Among 10 crystals that contain tantalum, which one has an elastic constant C12 of 113.24 GPa, within 6.00 GPa? Calculations with PET-OMAD-S in UPET check one candidate at a time.

The table below gives the formation energy for each candidate. The values come from earlier calculations.

| candidate | formation energy (eV/atom) |
|---|---|
| TaAlSiC (R3m) | −0.23 |
| TaC (rock salt) | −0.69 |
| Ta5P6 (P6_3/mcm) | −0.63 |
| TaNbCN (P4/mmm) | −0.90 |
| Ta3NbV2N6 (P321) | −1.24 |
| Ta2Al3C4 (P6_3/mmc) | −0.32 |
| HfTa5C6 (P-3m1) | −0.76 |
| Zr2Ta2SiC3 (R3m) | −0.76 |
| TaBiS2 (R-3m) | −0.15 |
| TaSi3Ge3C (P3m1) | 0.19 |

For crystals that contain tantalum, those with a higher formation energy mostly have a lower elastic constant C12. This guides the choice.

The first candidate is TaNbCN. Its elastic constant C12 comes out as 292.00 GPa. The value is too high. A higher formation energy should help, so we try TaSi3Ge3C (0.19 eV/atom). It gives 85.23 GPa. The value is too low. A lower formation energy should help, so we try TaBiS2 (−0.15 eV/atom). It gives 77.03 GPa. The result for TaBiS2 moved away from the target. This goes against the rule of thumb. So the formation energy is not all that counts. The search goes on. With the value too low, Ta2Al3C4 is chosen next for its lower formation energy of −0.32 eV/atom. Its result is 151.51 GPa. Draw a straight line through the last two results. It meets the target at a formation energy of about −0.23 eV/atom. So we try TaAlSiC, whose formation energy is −0.23 eV/atom. It gives 117.34 GPa. This is the crystal we were looking for.